We require a crystal, from 9 crystals of space group I4/mmm, whose volume per atom is 18.99 Å³ (tolerance 0.30 Å³). Each candidate is calculated in turn with SIESTA 5.4.2 at the WC level.

The mean atomic mass of each candidate is already known and is listed below.

```
candidate  mean atomic mass (u)
Sc2AlN3                      26
Fe2Ni                        57
Y2GaN3                       48
Sc2GaN3                      34
Sc2InN3                      41
Ba2TiO4                      55
Na2SnBi5                    151
Sc2BN3                       24
Cu3Ag                        75
```

In crystals of space group I4/mmm, earlier calculations show the volume per atom tending to be larger when the mean atomic mass is higher. Candidates are chosen with this in mind.

Sc2AlN3 was calculated first and gives 10.43 Å³. The value falls short of the target. We therefore moved to Cu3Ag, whose mean atomic mass is higher at 75 u, and obtained 12.75 Å³. Next comes Na2SnBi5, chosen for its higher mean atomic mass of 151 u because the last result was too low, and it yields 29.51 Å³. Search closed after three runs. On the results to date and the rule used to guide the search, the required crystal should have a mean atomic mass between 75 u and 151 u. None of the candidates not yet tried falls within that range. The nearest result was that of Cu3Ag, at 12.75 Å³.